### Adjustment of strain along [100] under uniaxial stress to set the density of Al2CoRu (I4/mmm)

The aim was to find the strain along [100] under uniaxial stress at which the density of Al2CoRu (I4/mmm) reached 7.267 g/cm³, within 0.006 g/cm³. This was answered with PBEsol calculations in VASP. Runs were possible only at the following settings: -1, 0, +1 and +2 %.

At 0 %, the first run gave 7.228 g/cm³. The next setting, −1 %, was chosen on the side indicated by the fact that stretching a crystal usually lowers its density, as the value so far was too low. It gave 7.263 g/cm³. With this the target was reached within the tolerance. The search took two runs in total.